At what biaxial strain in the (0001) plane does the strain normal to the plane of PtWS4 (P-6m2) reach 1.37 %, within 0.10 %? We answer this with PBE+D3(BJ) calculations in VASP 6.6.1. Runs are limited to -2, -1, +1 and +2 %, and no intermediate settings are available.

We begin at -1 %, which gives 0.67 %.
Physically, a crystal that is stretched in a plane usually gets thinner across it. As the value so far is too low, the next run was made with -2 %, which yields 1.32 %.
With this, the target of 1.37 % is met within the tolerance, and the search stops here.